To find which of 12 crystals that contain rubidium has an effective hole mass within 0.080 mₑ of 2.077 mₑ, I calculated the candidates in turn with r2SCAN, using VASP. The crystal structures I started from were relaxed with PBEsol.

Here is the band gap for each candidate, taken from earlier calculations:

\begin{tabular}{lrr}
\hline
candidate & structure & band gap (eV) \\
\hline
CsRbPb2Br6 & P4/mmm & 1.9 \\
Rb2LiBiCl6 & P4/mmm & 1.9 \\
Rb2LuAgI6 & Fm-3m & 2.7 \\
RbPbI2Br & P4/mmm & 1.6 \\
RbH & rock salt & 3.3 \\
CsRbK2Se6 & Cm & 1.0 \\
RbNaTiO3 & C2/c & 4.1 \\
RbNaLi2O2 & Pmn2\_1 & 2.1 \\
Rb2TaNbO6 & Pm & 2.4 \\
RbLuTe2 & R-3m & 1.6 \\
Rb3Sb2Cl9 & P321 & 2.5 \\
Rb2KBiF6 & Fm-3m & 5.3 \\
\hline
\end{tabular}

Among crystals that contain rubidium, a larger band gap has mostly gone with a larger effective hole mass in earlier results. I let that steer which candidate to try.

First up was Rb2LiBiCl6, at 0.254 mₑ. That was too low. I tried Rb2KBiF6 next, with a band gap of 5.3 eV, which is larger, and found 2.025 mₑ. That makes this the crystal I was after, matching 2.077 mₑ closely enough.